Using UPET with PET-MAD-S 1.6+D3(BJ), I looked for the share of Cd replaced by Mg at which the density of Cd4TeSeS2 (Pm) came to 3.0 g/cm³, allowing a deviation of 0.1 g/cm³. Runs were possible at 0, 12.5, 50, 87.5 and 100 % and at no other settings.

At 12.5 %, the first result was 5.1 g/cm³. Too high, and one point was not enough to know the direction. A second run at 87.5 % gave 3.3 g/cm³. From a linear estimate based on the last two runs, the target lay at about 100 %. I used 100 %, the nearest setting available, and got 3.0 g/cm³. That was within the tolerance of the target, so the search stopped there.